# Band gap across crystals with the cubic perovskite structure that contain chlorine: search for a target value

Among 9 crystals with the cubic perovskite structure that contain chlorine, we look for a band gap of 5.0 eV, to within 0.1 eV, running PBEsol in VASP 6.6.1 for one candidate after another. Earlier calculations give the volume per atom of each candidate:

| candidate | volume per atom (Å³) |
|---|---|
| TaClF3 | 13.1 |
| NaCdCl3 | 27.1 |
| LiCdCl3 | 26.8 |
| CsCdCl3 | 28.3 |
| CsZnCl3 | 24.4 |
| CsGeCl3 | 28.3 |
| CsSrCl3 | 35.4 |
| CsScCl3 | 26.1 |
| VClF3 | 12.0 |

Guiding the choice is a trend from earlier results for crystals with the cubic perovskite structure that contain chlorine: those with a larger volume per atom mostly have a larger band gap.

A first calculation, for TaClF3, returns 0.0 eV. With the value too low, CsCdCl3 is tried next for its larger volume per atom of 28.3 Å³. Result: 1.7 eV. Since the result falls short of the target, CsSrCl3 follows, with a larger volume per atom of 35.4 Å³, and yields 5.0 eV. CsSrCl3 meets the target of 5.0 eV with 5.0 eV, after three runs.